**Which of the crystals that contain potassium has the wanted minimum direct gap**

Target: a minimum direct gap of 0.37 eV, within 0.09 eV, among 9 crystals that contain potassium. Candidates are computed in turn with PBEsol in VASP. The table lists the mean nearest-neighbour distance of each candidate, as known from earlier calculations.

```
candidate         mean nearest-neighbour distance (Å)
KSnI2Br (Amm2)                                  3.057
KC (I4_1/acd)                                   2.123
KCuTe (P6_3/mmc)                                2.882
KTi2BiO6 (Pmm2)                                 1.993
KIrS2 (P-3m1)                                   2.580
K2MgZnH6 (Fm-3m)                                2.059
K2PdF4 (P4/mmm)                                 2.189
KAlSe2 (C2/c)                                   2.633
RbKO (P4/nmm)                                   2.556
```

The choice is guided by earlier results for crystals that contain potassium: a larger mean nearest-neighbour distance has mostly come with a smaller minimum direct gap.

The first candidate, KC, gives 3.24 eV.

This is too high. The next candidate should have a larger mean nearest-neighbour distance. KSnI2Br, at 3.057 Å, gives 0.39 eV.

The result meets the target of 0.37 eV, which ends the search with this crystal.